Runs with PBEsol in VASP are used to pin down the biaxial strain in the (001) plane at which the volume per atom of Si3Sn5 (P1) equals 25.061 Å³, to within 0.030 Å³. Runs can only be done at -2.4, -1.6, -0.8 and 0 %. Nothing in between is available.

The first run, at 0 %, gives 25.554 Å³. Current result too high. Physically, stretching a crystal usually gives it more volume. That points towards -0.8 %, which returns 25.310 Å³. By a linear estimate the target sits at about -1.62 %, so the next run is at the nearest available setting, -1.6 %. Result: 25.079 Å³. That is within the tolerance of the target, so the search stops here after three runs.